Which of 14 crystals of space group Cm has a Young's modulus of 95.2 GPa, within 10.0 GPa? The Young's modulus is calculated for one candidate at a time, with PET-OMat-S in UPET 0.3.1.

Below is the volume per atom of each candidate, taken from earlier calculations.

```
candidate   volume per atom (Å³)
Sc2AlInN4                   11.2
CaMg2Al2                    24.5
TiTaSiGe                    16.1
Mg3Zn3Se5S                  24.6
Be6Te5Se                    21.8
GaInS3                      25.3
Nb3CrC2N2                   10.7
VMoH                        10.6
AlGa2In3N6                  13.6
Mg6Te4SeS                   24.2
Si4Ge7Pb3                   26.2
MnCr2CoB2                    9.0
SiGe3C                      17.8
Hg6Te5S                     35.2
```

The choice is guided by earlier results. In crystals of space group Cm, a larger volume per atom mostly comes with a lower Young's modulus.

The search begins with CaMg2Al2. It gives 46.4 GPa. The value is below the target. Next is Be6Te5Se, with a smaller volume per atom of 21.8 Å³. It gives 99.9 GPa. It meets the tolerance. This crystal is the answer, found after two runs.